At which biaxial strain in the (001) plane does the minimum optical phonon frequency of BiSCl (Pnma) reach 19 cm⁻¹, within 1 cm⁻¹? This section answers the question with PBE+D3(BJ) calculations in VASP 6.6.1. The set of allowed settings is limited to -1.5, 0, +1.5 and +3 %.

We start at +1.5 %. This gives 23 cm⁻¹.

We are above the target, but one run cannot tell us the direction. A second run at +3 % gives 19 cm⁻¹.

This meets the tolerance, and the search finishes.